## Setting the strain along [100] under uniaxial stress for a target density in Ta2W (Fmmm)

At which strain along [100] under uniaxial stress does the density of Ta2W (Fmmm) reach 17.808 g/cm³, to within 0.008 g/cm³? Calculations with PBEsol in VASP 6.6.1 answer the question. The available runs cover -0.75, 0, +0.75 and +1.5 % and nothing in between.

At 0 %, the first calculation yields 17.872 g/cm³. The value so far is too high. Since stretching a crystal usually lowers its density, the next setting to try is +0.75 %, which gives 17.833 g/cm³. A linear estimate based on the last two runs lands at about +1.23 %, so the next run uses +1.5 %, the nearest available setting. It gives 17.792 g/cm³. Between +0.75 % and +1.5 %, neighbours among the available settings, the results bracket the target of 17.808 g/cm³ without either landing inside the tolerance. +1.5 % comes closest, at 17.792 g/cm³. Linear interpolation places the target at about +1.21 %.